**SiGe (zinc blende): band gap against biaxial strain in the (001) plane**

Goal: the biaxial strain in the (001) plane where SiGe (zinc blende)'s band gap comes to 0.29 eV, within 0.01 eV. Calculations are done with PBEsol in Quantum ESPRESSO 7.5. We can run the calculation at -1.5, -1, -0.5 and 0 % only.

The first run is at -1 %. It gives 0.35 eV. Too high, and one run gives no direction. A second run follows at -0.5 %. It gives 0.41 eV. A linear estimate from the last two runs gives about -1.50 %. The closest setting we can use is -1.5 %. The result is 0.29 eV. This meets the target 0.29 eV. No further runs are needed.